Here the maximum zone-centre phonon frequency without LO shift of TaAl3 (I4/mmm) should come out at 368.29 cm⁻¹, within 0.40 cm⁻¹. The unknown is the biaxial strain in the (100) plane. We search for it with r2SCAN runs in VASP. The available settings are -1.5, -1, -0.5 and 0 %. No others can be run.

A first calculation at -1.5 % gives 377.47 cm⁻¹. Starting at an extreme setting gave a value that was too high. Only one direction is now open. The next run uses -1 % and returns 374.29 cm⁻¹. On a straight line through the last two results, the target lies at about -0.06 %. At 0 %, the nearest available setting, we get 368.53 cm⁻¹. That is close enough to 368.29 cm⁻¹. The search stops after three runs.